The question is which pressure brings the mean nearest-neighbour distance of Ga3AsP2 (P3m1) to 2.306 Å, within 0.003 Å. Calculations with PET-MAD-S 1.6 in UPET 0.3.1 answer it. Runs are possible only at 0, 2, 4, 6 and 8 GPa.

Run one is at 0 GPa. It gives 2.373 Å. The value so far is too high. It is known that pressure usually brings the atoms closer together. This points to 4 GPa. The run there gave 2.335 Å. The last step went the right way, but not far enough. The next run goes further, to 6 GPa. It gives 2.319 Å. A straight line through the last two results points to roughly 7.6 GPa. The next run uses 8 GPa, the nearest setting. It yields 2.305 Å. This is within the tolerance. The search ends.